Finding the thickness of a film with (100) faces that gives CuBiS2 (Pnma) a wanted electron affinity

The question here concerns CuBiS2 (Pnma): what thickness of a film with (100) faces brings its electron affinity to 3.496 eV, give or take 0.040 eV? Calculations with PBEsol, carried out in VASP 6.6.1, provide the answer. For this question we are restricted to runs at 6.2, 9.2, 12.3 and 15.4 Å.

Starting at 9.2 Å, we obtain 4.012 eV. The value so far lies above the target. Since one run cannot show the direction to go, we try 12.3 Å next and obtain 4.206 eV. That step was in the wrong direction, and a run on the other side, at 6.2 Å, yields 3.509 eV. Since this is within the tolerance, no further runs are needed, and the search ends after three runs.

The table below lists all of the runs described above, in the order in which they were made.

| thickness (Å) | electron affinity (eV) |
|---|---|
| 9.2 | 4.012 |
| 12.3 | 4.206 |
| 6.2 | 3.509 |